# Crystals with the wurtzite structure: selection by band gap

The aim is to find, among 12 crystals with the wurtzite structure, one with a band gap of 2.1 eV within 0.2 eV. Candidates are calculated one at a time with PBEsol0 in PySCF 2.15.1. Structural relaxation had been carried out earlier with PBE, not with the method of these calculations. The table below gives the known mean atomic mass of every candidate.

| candidate | mean atomic mass (u) |
|---|---|
| AlP | 28.98 |
| CdS | 72.23 |
| AlN | 20.49 |
| AlAs | 50.95 |
| InSb | 118.29 |
| CdTe | 120.00 |
| AlSb | 74.37 |
| InAs | 94.87 |
| GaN | 41.87 |
| BN | 12.41 |
| CdSe | 95.69 |
| CuI | 95.22 |

Within crystals with the wurtzite structure, earlier data show that crystals with a higher mean atomic mass mostly have a smaller band gap. This is used to direct the search. The calculation for GaN, the first candidate, gives a band gap of 3.4 eV. The value lies above the target. The next candidate has a higher mean atomic mass: CdS, at 72.23 u, which gives 2.4 eV. From a straight line through the last two points, a mean atomic mass of about 81.34 u is expected to meet the target. AlSb comes closest at 74.37 u and gives 2.1 eV. This crystal is the one sought, and the search ends here.